The pressure that gives Na (hcp) a chosen volume per atom

The target is a volume per atom of 34.98 Å³ for Na (hcp), within 0.50 Å³. The setting to vary is pressure. Each run uses PBEsol in the unnamed code. The settings at which a calculation may be performed are restricted to -1, 0, 0.3, 0.7, 1.5, 3, 5 and 7.5 GPa.

At 0 GPa, the first run yields 36.37 Å³. So far the result was too high. It is known that pressure lowers the volume per atom. That pointed to 0.3 GPa as the next setting. The run gave 35.04 Å³. The value is close enough to the target. No further runs are needed.